### Setting the density of IClO (R-3) by means of biaxial strain in the (11-20) plane

Runs with PET-MAD-S 1.6 in UPET are used to find the biaxial strain in the (11-20) plane at which IClO (R-3) reaches a density of 3.73 g/cm³. A deviation of up to 0.01 g/cm³ is accepted. Calculations are available only at -0.8, 0, +0.8 and +1.6 %.

The first run is at 0 %. It gives 3.71 g/cm³. A result that is too low calls for a change of setting. The change is chosen because stretching a crystal usually lowers its density. -0.8 % is taken next. It yields 3.74 g/cm³.

The tolerance is met. The search took two runs in total. Interpolation between the runs puts exactly 3.73 g/cm³ at about -0.533 %.